**Dependence of the maximum zone-centre vibration frequency of NaCNO (R3m) on share of Na replaced by Li**

The question addressed was at what share of Na replaced by Li the maximum zone-centre vibration frequency of NaCNO (R3m) would be 2242 cm⁻¹, with a tolerance of 1 cm⁻¹. It was answered by a series of PBE calculations in VASP. No settings other than 0, 33.3, 66.7 and 100 % could be used for the runs.

The initial setting was 100 %, for which 2260 cm⁻¹ was obtained. Because the opening run sat at an extreme of the range and its result exceeded the target, the search continued from the one side left open. Setting 33.3 % was tried next and yielded 2245 cm⁻¹. Since the last step had not gone far enough, the next run was made beyond it, at 0 %, yielding 2242 cm⁻¹. As this was within the tolerance, the search stopped at that point.